# Finding the pressure at which SrCuO2 (Cmcm) reaches a target volume per atom

At which pressure does the volume per atom of SrCuO2 (Cmcm) reach 13.938 Å³, within 0.100 Å³? We answer this with PET-MAD-S 1.6 calculations in UPET 0.3.1. We can only run the calculation at 0, 5, 10, 15 and 20 GPa. No other settings are available.

We begin with 20 GPa and obtain 12.097 Å³.

The last run gives a value that is too low. The next setting follows from the fact that pressure lowers the volume per atom. It is 10 GPa, and it gives 12.969 Å³.

A linear estimate puts the target at about −1.1 GPa. We choose the nearest setting, 0 GPa. The run gives 14.250 Å³.

Since the target falls between the results at 0 GPa and 10 GPa, we go to 5 GPa. There we obtain 13.538 Å³.

No setting meets the target. The target of 13.938 Å³ lies between the results for 0 GPa and 5 GPa, which are neighbours. Neither result is within the tolerance. The closest is 0 GPa, with 14.250 Å³. A straight line between the two results reaches 13.938 Å³ at about 2.2 GPa.